Which of 14 crystals that contain aluminium has an effective electron mass of 0.263 mₑ, within 0.020 mₑ? Candidates are calculated one at a time with PW91 in SIESTA. All structures used here had previously been relaxed with PBE.

From earlier calculations, the band gap of each candidate is known. The values are given in the following table.

```
candidate,structure,band gap (eV)
Al6Sb3As2P,Cm,0.462
AlGa2As3,Cm,0.564
AlInO3,Cm,1.511
LaLu2AlO6,Amm2,3.447
ScAl2Ga2In3O12,R3,2.448
AlGa5In2N8,P3m1,0.606
AlGa2InO6,R3,2.287
Al5Ga2BN8,P3m1,3.026
ScAl2GaN4,Pm,3.156
Sc5AlIn2N8,P3m1,1.572
Al3Ga2Sb3As2,Cm,0.393
BaZrAl2O6,R32,3.021
Sc3Al2Ga2InO12,R3,3.639
ScAlGa2In2N6,Cm,1.267
```

Earlier results for crystals that contain aluminium show that those with a larger band gap mostly have a larger effective electron mass. This was used to guide the choice.

The search begins with Al5Ga2BN8, which gives 0.317 mₑ. Too high a value calls for a smaller band gap. The next candidate, ScAl2Ga2In3O12 with 2.448 eV, gives 0.263 mₑ. The search ends here, as this crystal fits the target. In total, two runs were made.